The volume per atom of TiRuO3 (R3c) as a function of pressure

I looked for the pressure at which TiRuO3 (R3c) has a volume per atom of 10.31 Å³, allowing 0.02 Å³ either way, and used PW91 in SIESTA 5.4.2 for every run. The available settings are 0, 2.5, 5 and 7.5 GPa. No runs are possible between or beyond these values.

I started at 0 GPa, which gave 10.44 Å³. The current value is too high. Pressure lowers the volume per atom, so I chose 5 GPa as the next setting. It gave 10.22 Å³.

Following a straight line through the last two runs leads to about 3.0 GPa. The nearest available setting, 2.5 GPa, gave 10.32 Å³. Since this lies within the tolerance, no further runs were needed. The search took three runs in total.